## Screening crystals that contain indium by density of states near the Fermi level

I look for a density of states near the Fermi level of 0.10 states/eV per atom, within 0.02 states/eV per atom, among 13 crystals that contain indium. The calculations are done with AM05 in SIESTA, one crystal at a time. For the structures I relied on a prior relaxation with PBE, a separate method from the one behind these numbers.

I already know the mean atomic mass of all candidates. Here it is:

```
candidate   structure  mean atomic mass (u)
In2Sb3          P-3m1                 119.0
MgIn5           P-62m                  99.7
YInB2N4          Pmm2                  35.2
In5AsN4          Imm2                  70.5
Lu6InAu          Pm-3                 170.2
YInAs2N4        P-4m2                  51.2
InPd5As        P4/mmm                 103.1
In8CuAu          C222                 117.9
In2Au6PdBi       P3m1                 172.7
MnInPt       P6_3/mmc                 121.6
La4InSi4Sn       P4/m                  90.2
La4InSnPb4       P4/m                 161.8
InMo6As          Pm-3                  95.7
```

For crystals that contain indium, I know from earlier results that the density of states near the Fermi level mostly rises with the mean atomic mass. Where I need a higher density of states near the Fermi level, I pick a candidate whose mean atomic mass is higher.

1. To begin, I calculate In2Sb3 and obtain a density of states near the Fermi level of 0.46 states/eV per atom.
2. Too high, then. I move to In5AsN4, whose mean atomic mass is lower at 70.5 u, and get 0.10 states/eV per atom.

That is within the tolerance, so this is the crystal I was looking for.